The task is to pick out, from 9 crystals that contain strontium, a crystal whose mean nearest-neighbour distance is 2.133 Å within 0.020 Å. Candidates are run one after another with MS2 in GPAW. Each candidate's mean atomic mass, known beforehand, is listed below.

```
candidate,structure,mean atomic mass (u)
Sr2NiTeO6,C2/m,45.75
KSrCO3F,P-6m2,29.39
SrGaSiH,P3m1,46.61
SrHfO3,cubic perovskite,62.82
SrO,rock salt,51.81
SrS,rock salt,59.84
SrTiO3,cubic perovskite,36.70
SrP6,Pm-3m,39.07
SrGeO3,cubic perovskite,41.65
```

Past results for crystals that contain strontium: where the mean atomic mass is higher, the mean nearest-neighbour distance is mostly larger too. Choosing candidates on that basis. Started with SrGeO3. Its mean nearest-neighbour distance comes out at 2.067 Å. Result below target. Next candidate Sr2NiTeO6, whose mean atomic mass of 45.75 u is higher. It gives 2.033 Å. Sr2NiTeO6 breaks the rule of thumb, moving away from the target. So the mean atomic mass does not settle the matter by itself. Carrying on. Since the last result is too low, tried SrGaSiH (a higher mean atomic mass, 46.61 u) and got 2.126 Å. This crystal meets the target of 2.133 Å. Search ended after three runs.